Screening crystals that contain indium for a given value of maximum zone-centre phonon frequency without LO shift

Among 11 crystals that contain indium, the aim is to find a crystal with a maximum zone-centre phonon frequency without LO shift of 197.3 cm⁻¹, within 20.0 cm⁻¹. The calculations use CHGNet 0.3.0 in the chgnet package and treat one candidate at a time. The table below collects the mean nearest-neighbour distance of the candidates, as found in earlier calculations.

```
candidate  structure  mean nearest-neighbour distance (Å)
Ga2InAs3       I-4m2                                2.531
ZnIn         WC type                                2.917
InP             Pa-3                                2.548
TaInO3           R32                                2.110
InAs            Pa-3                                2.653
InAg2SbO5       P4mm                                2.148
MnInNi2      Heusler                                2.621
Mn2InBiO6         R3                                2.052
InN             Pa-3                                2.148
SrCrInO4        I4mm                                2.045
InHg         WC type                                3.204
```

Since earlier results for crystals that contain indium show that those with a larger mean nearest-neighbour distance mostly have a lower maximum zone-centre phonon frequency without LO shift, the mean nearest-neighbour distance of each candidate offered a guide to where its maximum zone-centre phonon frequency without LO shift would lie.

The first result is that of InN: 459.6 cm⁻¹. With the value too high, a candidate with a larger mean nearest-neighbour distance follows. InP, whose mean nearest-neighbour distance is 2.548 Å, gives 195.5 cm⁻¹. This crystal is the one that was looked for, and the search ends after two runs.